Finding a crystal among crystals that contain selenium that has the wanted Young's modulus

To find a Young's modulus of 74.1 GPa within 1.0 GPa among 15 crystals that contain selenium, we calculated the candidates one at a time with Stillinger-Weber in LAMMPS 22 Jul 2025. The volume per atom of every candidate is already known from earlier calculations:

| candidate | structure | volume per atom (Å³) |
|---|---|---|
| Hg3TeSeS | P3m1 | 28.7 |
| Zn2Cd2Te2SeS | Amm2 | 27.2 |
| Cd4TeSe2S | Cm | 28.4 |
| Hg6TeSe2S3 | Cm | 27.4 |
| Hg5Te4Se | I-4m2 | 32.5 |
| Cd4TeSeS2 | Amm2 | 27.7 |
| Zn2Cd2HgSe4S | Cm | 25.1 |
| Cd6TeSe5 | Cm | 28.7 |
| Cd4Hg2TeSe5 | P3m1 | 28.7 |
| Cd3HgSe2S2 | P3m1 | 26.3 |
| Cd3Se2S | I-4m2 | 26.7 |
| Cd7Te5SeS | Cm | 31.6 |
| Hg6Te2Se3S | P3m1 | 29.3 |
| Cd4Hg4Te6SeS | Pmm2 | 31.8 |
| Zn3CdTe2Se2 | Pm | 26.8 |

Earlier results for crystals that contain selenium show that those with a larger volume per atom mostly have a lower Young's modulus. This helps decide which candidate to try next. The first candidate is Cd6TeSe5, with a Young's modulus of 72.3 GPa. Too low. We move to a smaller volume per atom and try Cd4TeSe2S (28.4 Å³), which gives 73.8 GPa. That matches the target of 74.1 GPa, so the search ends here.